Search over share of Te replaced by Se for a chosen entropy at 298 K in CdTe (zinc blende)

The question is which share of Te replaced by Se gives CdTe (zinc blende) an entropy at 298 K of 46.45 J/(K·mol of atoms), within 0.20 J/(K·mol of atoms). It is answered by calculations with PBEsol, carried out in Quantum ESPRESSO. Calculations are available only at the following settings: 0, 25, 50, 75 and 100 %.

A first calculation at 100 % gives 43.12 J/(K·mol of atoms).

The first run was made at a setting at one end of the range, and its value was too low, so only settings on one side remain. The next run therefore uses 50 %, which gives 45.45 J/(K·mol of atoms).

A linear estimate based on the last two runs gives about 29 %. Taking the nearest available setting, 25 %, the result is 46.45 J/(K·mol of atoms).

That is close enough to 46.45 J/(K·mol of atoms), and no further runs are made. In total three runs were needed.